The search covers 11 crystals that contain oxygen, looking for an effective electron mass of 0.452 mₑ within 0.030 mₑ, and each candidate is calculated individually with MS2 in VASP. The crystal structures were relaxed beforehand with PBE.

The candidates and their minimum direct gaps, as obtained in earlier calculations, are as follows:

```
candidate  structure  minimum direct gap (eV)
Mg5HgO6         P2/m                    1.649
HfPbO3          I4/m                    2.466
ZrGeO4          Cmmm                    1.587
Li2TaNbO6        R-3                    3.056
Ba2Sb2O5      P2_1/c                    1.910
TaSbO4          Cmmm                    1.006
YTaO4           P2/c                    4.577
TaNbAl2O8       C2/m                    1.765
La2LuAlO6     P4/mmm                    2.448
Ba2As2O5      P2_1/c                    3.311
NaLaSO        P4/nmm                    3.591
```

In earlier results for crystals that contain oxygen, those with a larger minimum direct gap have mostly had a larger effective electron mass as well, and this guides the choice here.

YTaO4 was calculated first and gives an effective electron mass of 1.864 mₑ. Being too high, this calls for a candidate with a minimum direct gap that is smaller. TaSbO4, at 1.006 eV, gives 0.443 mₑ. This is the one we were after, which ends the search after two runs.